We are looking for a crystal among 8 crystals of space group R3m that contain fluorine whose formation energy is -3.85 eV/atom to within 0.07 eV/atom. The formation energy is calculated for one candidate after another, using PET-MAD-S 1.6 in UPET 0.3.1.

We do not need to calculate the mean atomic mass, because it is already known for all candidates, and the table lists it.

| candidate | mean atomic mass (u) |
|---|---|
| Y2ClF | 58 |
| Hg2AsF | 124 |
| NbSbF | 78 |
| LaYCF | 65 |
| Hg2NF | 109 |
| Cs2GaTlBr3F3 | 84 |
| NaAsNF | 33 |
| Ca2ClF3 | 29 |

Among crystals of space group R3m that contain fluorine, earlier results show that the formation energy is mostly higher when the mean atomic mass is higher. This guided which candidate we tried. First we calculate NbSbF, which gives -1.18 eV/atom. That is too high. The next candidate should have a lower mean atomic mass, so we choose Ca2ClF3, with 29 u, and obtain -3.85 eV/atom. So this is the crystal that was sought, and the search ends at this point.